The search covers 13 crystals of space group Amm2 that contain nitrogen. Mean nearest-neighbour distance is calculated successively with PET-OMAD-S in UPET until a value within 0.020 Å of 2.019 Å is found. Known values of mean atomic mass for all candidates:

\begin{tabular}{lr}
\hline
candidate & mean atomic mass (u) \\
\hline
In4P3N & 70.8 \\
Ga4P3N & 48.2 \\
Sc6AlGa3N10 & 32.3 \\
Al3B3PN5 & 17.9 \\
GaB3As2N2 & 35.0 \\
TaNbCN & 75.0 \\
ZrV3CN3 & 37.3 \\
YSc3In2N6 & 44.8 \\
ZrTi2WN2 & 66.5 \\
YSc2In2N5 & 47.8 \\
ZrHf3N2 & 109.1 \\
Al4P3N & 26.9 \\
Ba2NaCa4LiN2 & 49.3 \\
\hline
\end{tabular}

Earlier results for crystals of space group Amm2 that contain nitrogen show that those with a higher mean atomic mass mostly have a larger mean nearest-neighbour distance. This guides the choice of candidates.

Candidate 1: Ga4P3N, result 2.162 Å.

The value is too high. GaB3As2N2, whose mean atomic mass is lower at 35.0 u, is calculated next and gives 1.796 Å.

Fitting a straight line to the last two points gives a mean atomic mass of about 43.0 u. YSc3In2N6, at 44.8 u, is the nearest match left. It yields 2.232 Å.

Linear estimate from the last two results: mean atomic mass ≈ 40.0 u. Nearest remaining candidate: ZrV3CN3 (37.3 u), result 2.024 Å.

This crystal fits the search, which ends after four runs.